### Biaxial strain in the (100) plane at which ZnHgTeSe (Pmm2) attains the wanted strain normal to the plane

Sought is the biaxial strain in the (100) plane at which ZnHgTeSe (Pmm2) has a strain normal to the plane of -0.54 %, within 0.10 %. Calculations with SevenNet-0 in SevenNet 0.13.0 are used. Runs are restricted to -1, -0.5, +0.5 and +1 %, and no other settings can be used.

Starting at -0.5 %, the result is 0.54 %. It is known that a crystal that is stretched in a plane usually gets thinner across it. With the current value too high, +1 % was therefore chosen next, and -1.09 % was obtained. A linear estimate from the last two runs puts the target near +0.49 %. At +0.5 %, the closest setting available, -0.56 % is obtained. The target of -0.54 % is thus met within the tolerance, and the search is concluded after three runs.

Listed below are all of the runs mentioned, in the order in which they were performed.

```
strain (%)  normal strain (%)
-0.5                     0.54
1                       -1.09
0.5                     -0.56
```